The question here is which of 9 films with (111) faces has an ionisation energy of 6.748 eV to within 0.100 eV. We calculate the ionisation energy candidate by candidate with PBEsol, using GPAW 26.7.0. Before the calculations reported here, each structure was relaxed with PBE.

For reference, the table below lists the band gap of each candidate, taken from earlier calculations.

```
candidate      crystal structure                     film  band gap (eV)
Cu2O(111)                  Pn-3m                   12.4 Å          0.433
CaF2(111)                      –   13 Å, F at the surface          6.639
Cs2PbCl6(111)              Fm-3m                   12.5 Å          1.525
BaF2(111)               fluorite                   14.4 Å          6.138
Si(111)                  diamond          9.5 Å, H-capped          1.121
TeS3(111)                  Im-3m                    9.6 Å          0.164
Ca2BrF3(111)                   –  13 Å, Br at the surface          4.161
CdF2(111)               fluorite                   19.0 Å          2.846
Rb2SnBr6(111)              Fm-3m                   12.7 Å          1.437
```

For films with (111) faces, earlier results indicate that the ionisation energy is mostly higher where the band gap is larger. We rely on this when choosing candidates.

For Cs2PbCl6(111), the first candidate, we obtain 6.968 eV. Since the value is too high, the next candidate should have a smaller band gap. We chose Si(111), with 1.121 eV, and found 4.690 eV. Drawing a straight line through the last two points, we expect the target at a band gap of roughly 1.486 eV. Rb2SnBr6(111), at 1.437 eV, is the nearest of those remaining and gives 6.305 eV. Our results, together with the rule that guided the search, narrow the band gap of the wanted crystal to a window from 1.437 eV to 1.525 eV. No untried candidate lies in that window, so the search ends here after three runs. The closest result was 6.968 eV for Cs2PbCl6(111).